Among 12 single layers, a crystal with an electron affinity of 5.50 eV (tolerance 0.10 eV) was sought. Each candidate was calculated in turn with PBEsol in VASP 6.6.1. Structural relaxation had been done separately, with PBE.

Values of band gap for all candidates, taken from previous calculations, were as follows.

```
candidate,band gap (eV)
InSbTe2Se,0.531
Al2SeS,1.954
BiSb3Te2Se2S2,0.888
Ga2In4Se3S3,1.449
V2Sn3O8,2.166
Sn2Pb2SO3,1.849
TiSn2Se6,0.000
WMoTe4,1.070
BiSbTeSe2,0.793
SnPbO2,2.392
SiS2,3.377
MgCdCl4,4.078
```

The choice was guided by earlier results for single layers, among which a larger band gap mostly went with a smaller electron affinity.

1. A first calculation for Ga2In4Se3S3 returned 4.60 eV.
2. Since the value fell short of the target, InSbTe2Se was chosen for its smaller band gap of 0.531 eV. The result was 4.98 eV.
3. The value was below the target. TiSn2Se6 followed, with a smaller band gap of 0.000 eV, and yielded 5.77 eV.

The search was closed after three runs with no crystal found. The guiding rule and the results placed the required band gap between 0.000 eV and 0.531 eV. No remaining candidate had a band gap in that interval. The nearest value recorded was 5.77 eV, for TiSn2Se6.